The question is which pressure brings the lattice parameter c of AlB7P8 (P-6m2) to 6.4104 Å, within 0.0400 Å. It is answered by PBE+D3(BJ) calculations carried out with VASP 6.6.1. Runs are available at 0, 2, 4 and 6 GPa and at no intermediate or further settings.

The first calculation is done at 0 GPa and gives 6.8346 Å. The result so far is too high. Since pressure usually shortens the lattice parameters, the next run used 4 GPa, which gave 6.3016 Å. Since the target is between the values at 0 GPa and 4 GPa, 2 GPa is chosen next. The result is 6.5173 Å. The results for the neighbouring settings 2 GPa and 4 GPa enclose 6.4104 Å, but both miss it by more than the tolerance. The search therefore finds no suitable setting. The closest value is 6.5173 Å for 2 GPa, and a straight line between the two results gives about 3.0 GPa.

The following table gives every run described above, in the order performed.

| pressure (GPa) | c (Å) |
|---|---|
| 0 | 6.8346 |
| 4 | 6.3016 |
| 2 | 6.5173 |